We want to find the biaxial strain in the (0001) plane at which Ga3AlN4 (P3m1) has a volume per atom of 10.81 Å³, give or take 0.01 Å³. To find it, we run LDA in VASP. We can only run the calculation at a fixed set of settings, namely -0.5, 0, +0.5 and +1 %.

Our first setting is 0 %, and it gives 10.89 Å³.

The current value is too high. It is known that stretching a crystal usually gives it more volume. Following that, the next setting is -0.5 %, with a result of 10.81 Å³.

This result is within the tolerance, which ends the search.